## Reaching a target ionisation energy for ZnCd3Se4 (I-42m) by varying the number of layers

The aim here is to find the number of layers at which ZnCd3Se4 (I-42m) has an ionisation energy of 5.95 eV, to within 0.02 eV, using rVV10 in VASP 6.6.1. Before these calculations, all structures were relaxed with PBE+D3(BJ). The calculations are limited to a fixed set of settings, namely 1, 2, 3 and 5 layers.

Our first run is at 5 layers and gives 5.82 eV.

With the first run already at an end of the range and its value too low, there was just one direction left to go. Moving that way to 2 layers gave 5.94 eV. That is within the tolerance, so the search stops here.